Calculations with PET-MAD-S 1.6 in UPET are used to find which of 13 crystals of space group P4/nmm has a maximum zone-centre phonon frequency without LO shift of 492 cm⁻¹, within 20 cm⁻¹. They are made for one candidate at a time. The table below lists the mean nearest-neighbour distance of each candidate, as known from earlier calculations.

```
candidate  mean nearest-neighbour distance (Å)
ThCu2Ge2                                 2.574
TiSiN2                                   1.880
TaPdGe                                   2.594
NbPdGe                                   2.593
HfTaN2                                   2.201
ScHfN2                                   2.217
WSe3                                     2.336
VPdGe                                    2.556
TaCu                                     2.652
HfTiN2                                   2.112
ZrHfN2                                   2.262
NaAuSe                                   2.912
BaCdBiF                                  2.834
```

For crystals of space group P4/nmm, previous results indicate that the mean nearest-neighbour distance and the maximum zone-centre phonon frequency without LO shift tend to move in opposite directions, those with a larger mean nearest-neighbour distance mostly having a lower maximum zone-centre phonon frequency without LO shift. We use this to pick candidates.

For BaCdBiF, the first candidate, the calculation gives a maximum zone-centre phonon frequency without LO shift of 213 cm⁻¹.

To bring the value up, we move to a smaller mean nearest-neighbour distance and take WSe3, at 2.336 Å. The calculation gives 335 cm⁻¹.

The value falls short, so we pick HfTiN2, whose mean nearest-neighbour distance is smaller at 2.112 Å. It yields 599 cm⁻¹.

A straight line through the last two results puts the target at a mean nearest-neighbour distance of about 2.203 Å. Of the remaining candidates, HfTaN2 comes nearest, at 2.201 Å, and it gives 571 cm⁻¹.

Too high. Following the rule of thumb, we choose ZrHfN2, whose mean nearest-neighbour distance of 2.262 Å is larger, and find 501 cm⁻¹.

Its result lies within the tolerance of the target, so this is the crystal sought, found after five runs.